### Finding the strain along [010] under uniaxial stress that gives Zn2As3I (C2/c) a chosen minimum direct gap

For Zn2As3I (C2/c), we search for the strain along [010] under uniaxial stress at which the minimum direct gap equals 1.821 eV within 0.005 eV. All runs use GLLB-SC in GPAW. The structures come from a prior relaxation with PBE. The set of possible settings consists of -1.5, -0.75, 0, +0.75 and +1.5 % and nothing in between.

At -1.5 %, the first calculation yields 1.845 eV. We start at the end of the available settings, and the value comes out too high. The remaining settings all lie on one side, so we take 0 % next and find 1.801 eV. A straight line through the last two runs reaches the target at about -0.68 %. The nearest available setting, -0.75 %, gives 1.823 eV. We accept this result, since it falls within the tolerance around the target 1.821 eV. The search ends after three runs.